### Determination of the biaxial strain in the (001) plane at which Si2N2O (Cmc2_1) attains a target mean nearest-neighbour distance

It was to be determined at which biaxial strain in the (001) plane the mean nearest-neighbour distance of Si2N2O (Cmc2_1) comes to 1.6567 Å within 0.0004 Å. Calculations were performed with the unnamed plane-wave code at the r2SCAN level. Runs are available at -2.4, -1.6, -0.8 and 0 % only.

The search was started at -0.8 %. The result was 1.6601 Å. So far the result is too high. It is known that stretching a crystal usually moves its atoms apart. Accordingly, -1.6 % is chosen as the next setting, and 1.6569 Å is obtained. This lies within the tolerance, and the search is ended.